A screen of calcium vacancies by defect formation energy

The question addressed here is which of 11 calcium vacancies reaches a defect formation energy of 2.12 eV, allowing a deviation of 0.30 eV. Candidates were calculated singly with PBEsol in VASP. The table below gives, for each candidate, the outward shift of the neighbours obtained in earlier calculations.

| candidate | crystal structure | defect | mean outward shift of neighbours (Å) |
|---|---|---|---|
| CaYPS | Pmmm | Ca vacancy, −1.6% biaxial strain in the (100) plane, cell of 31 atoms | 0.01 |
| CaAg | Cmcm | Ca vacancy, cell of 23 atoms | 0.03 |
| CaLi2SiO4 | I-42m | Ca vacancy, cell of 31 atoms | 0.11 |
| Ca2BrN | R-3m | Ca vacancy, cell of 27 atoms | 0.23 |
| Ca6GeSnO2 | Fm-3m | Ca vacancy, cell of 29 atoms | 0.13 |
| CaPd3O4 | Pm-3n | Ca vacancy, cell of 31 atoms | 0.11 |
| CaCuO2 | P4/mmm | Ca vacancy, cell of 31 atoms | 0.14 |
| CaAl2 | cubic Laves | Ca vacancy, cell of 23 atoms | -0.02 |
| CaPbF4 | R-3m | Ca vacancy, −1% biaxial strain in the (0001) plane, cell of 23 atoms | 0.42 |
| Ca6SeSO4 | P-3m1 | Ca vacancy (next to 3 O and 3 S), cell of 35 atoms | 0.10 |
| SrCaF4 | R-3m | Ca vacancy, cell of 23 atoms | 0.19 |

Among calcium vacancies, a larger outward shift of the neighbours has in earlier results mostly gone together with a higher defect formation energy, and the search makes use of this. For the Ca vacancy in CaLi2SiO4, the first candidate, the calculated defect formation energy is 9.32 eV. The next candidate is the Ca vacancy in CaAl2, selected for its smaller outward shift of the neighbours of -0.02 Å, since the previous value was too high. Its result is 2.31 eV. This is the crystal that was looked for, and the search concludes after two runs.